## Reaching a chosen c-axis lattice thermal conductivity at 300 K in Al4C3 (R-3m) by adjusting biaxial strain in the (0001) plane

Calculations with PBEsol in VASP 6.6.1 are used to determine the biaxial strain in the (0001) plane at which the c-axis lattice thermal conductivity at 300 K of Al4C3 (R-3m) comes to 28.03 W/(m K), within a tolerance of 0.20 W/(m K). The settings available for the runs are limited to -2.4, -1.6, -0.8 and 0 %.

Starting at 0 %, we obtain 23.66 W/(m K). With the first setting at the end of the range giving a value that is too low, there is only one direction left in which to look. The search therefore continues with -0.8 %, which yields 24.69 W/(m K).

The last step went the right way but not far enough, so the next run is at -1.6 %, further on. It gives 26.43 W/(m K). Drawing a straight line through the two latest results, we expect the target near -2.34 %. We therefore run at -2.4 %, the closest setting available, and obtain 28.08 W/(m K). This meets the target of 28.03 W/(m K) within the tolerance, and so the search is finished.

All of the calculations mentioned above appear in the table below, listed in the order in which they were run.

```
strain (%),c-axis lattice thermal conductivity at 300 K (W/(m K))
0,23.66
-0.8,24.69
-1.6,26.43
-2.4,28.08
```